Using PET-OMAD-S in UPET, we search for the biaxial strain in the (001) plane at which the mean nearest-neighbour distance of TaNbO5 (Pm) equals 1.9114 Å within 0.0020 Å. Only the settings -1.6, -0.8, 0, +0.8 and +1.6 % are available for runs.

Run 1 at 0 % gives 1.9234 Å. The value so far is too high. Since stretching a crystal usually moves its atoms apart, the next run used -1.6 %, which gave 1.9024 Å. A straight line through the last two runs reaches the target at about -0.91 %. The nearest available setting, -0.8 %, gives 1.9112 Å. The result meets the target of 1.9114 Å within tolerance, and the search is complete.